Finding a crystal with a set mean nearest-neighbour distance among crystals that contain oxygen

We searched 13 crystals that contain oxygen for one with a mean nearest-neighbour distance of 1.883 Å (within 0.010 Å). Candidates were calculated one after another with PET-OMAD-S in UPET.

The table below gives the known mean atomic mass of each candidate.

\begin{tabular}{lr}
\hline
candidate & mean atomic mass (u) \\
\hline
Sn2PClO4 (Ama2) & 46 \\
V2O5 (Pbam) & 26 \\
ScAlO3 (R32) & 24 \\
YTaO4 (P2/c) & 56 \\
HfAl2PbO6 (R32) & 54 \\
IrMoO5 (Amm2) & 53 \\
CrRe2MoO12 (I4/mmm) & 45 \\
HfPbO3 (I4/m) & 87 \\
ZrSn3O8 (R-3) & 48 \\
Zn2Cd2GePbO8 (Pmm2) & 55 \\
Mg6WSeO12 (R-3) & 30 \\
Ba2LaTaO6 (Fm-3m) & 69 \\
LuNbSiGeO8 (I-4m2) & 41 \\
\hline
\end{tabular}

Among crystals that contain oxygen, a higher mean atomic mass had mostly gone with a larger mean nearest-neighbour distance in earlier results, and we chose candidates accordingly.

1. A first calculation for Zn2Cd2GePbO8 gave 2.005 Å.
2. This was too high, so a crystal with a lower mean atomic mass came next: LuNbSiGeO8, whose mean atomic mass is 41 u. It gave 1.764 Å.
3. Joining the last two results by a straight line gave a mean atomic mass of about 48 u. We took ZrSn3O8, the nearest remaining candidate at 48 u, and got 2.072 Å.
4. A straight line through the last two results put the target at a mean atomic mass of about 44 u. The nearest remaining candidate was CrRe2MoO12 (45 u), which gave 1.835 Å.
5. Since the result was too low, we chose Sn2PClO4, with a higher mean atomic mass (46 u). Its result was 1.890 Å.

It was within the tolerance, so this crystal was the one sought and the search stopped.